The target is a volume per atom of 18.79 Å³ within 0.30 Å³. Candidates are 11 crystals of space group Pm that contain phosphorus, calculated successively with PET-OMat-S+D3(BJ) in UPET. The mean atomic mass, already known, is listed for each candidate:

| candidate | mean atomic mass (u) |
|---|---|
| AlIn3As2P2 | 73 |
| As3PTe6 | 102 |
| Al2Ga2AsP3 | 45 |
| Al2InBP4 | 38 |
| Al2GaInP4 | 45 |
| Al2Ga2Sb2AsP | 68 |
| Al2In2SbAsP2 | 68 |
| Al7GaP4N4 | 27 |
| Al3InAs2P2 | 51 |
| Al4GaIn3As2P6 | 54 |
| Al2AsP | 40 |

Among crystals of space group Pm that contain phosphorus, a higher mean atomic mass has mostly gone with a larger volume per atom in earlier results, and this guides the search.

1. We start with Al2AsP, whose volume per atom comes out as 21.46 Å³.
2. This is too high, so a crystal with a lower mean atomic mass follows: Al7GaP4N4 (27 u), giving 14.81 Å³.
3. A linear estimate places the target near a mean atomic mass of 35 u. The closest remaining candidate, Al2InBP4 at 38 u, yields 18.84 Å³.

This crystal fulfils the requirement, and the search is complete after three runs.